There are 11 crystals that contain iron to choose from. We look for one with a mean nearest-neighbour distance of 2.318 Å, within 0.020 Å. The mean nearest-neighbour distance is calculated with PET-OMat-S in UPET, one candidate at a time.

Each candidate comes with a known mean atomic mass. Here are the values.

```
candidate      structure  mean atomic mass (u)
ScFeBi2O6             R3                  61.5
MnGaFeCo           F-43m                  59.9
FeOsSb3As             Pm                 114.4
Fe2Co2Ni2PdPt        R3m                  81.1
MnAl2FePt4          R-3m                 118.1
Fe3Co2Ni          P4/mmm                  57.3
AlInFe4B4           Cmmm                  40.8
GaFe2P              P2_1                  53.1
Sr2FeO3             Immm                  46.5
LaAlFe2O6             R3                  37.4
Sr2FeMoO6          Fm-3m                  42.3
```

For crystals that contain iron, earlier results link two properties. A higher mean atomic mass mostly comes with a larger mean nearest-neighbour distance. We pick candidates with this in mind.

The first candidate is Sr2FeO3. Its mean nearest-neighbour distance comes out as 2.184 Å. Too low. We move to a higher mean atomic mass and choose MnGaFeCo (59.9 u). The result is 2.462 Å. A straight line through the last two results puts the target at a mean atomic mass of about 53.0 u. Of the remaining candidates, GaFe2P comes nearest, with 53.1 u. It gives 2.247 Å. The last two results give a linear estimate. The target should lie at a mean atomic mass of about 55.3 u. Among those left, Fe3Co2Ni is closest at 57.3 u. It yields 2.457 Å. Look at the range of mean atomic mass that the search points to. It runs from 53.1 u to 57.3 u. This range follows from the results so far and from the rule that guided the search. None of the remaining candidates lies in it. Of all crystals tried in the four runs, GaFe2P came nearest, at 2.247 Å. So the search ends without finding the wanted crystal.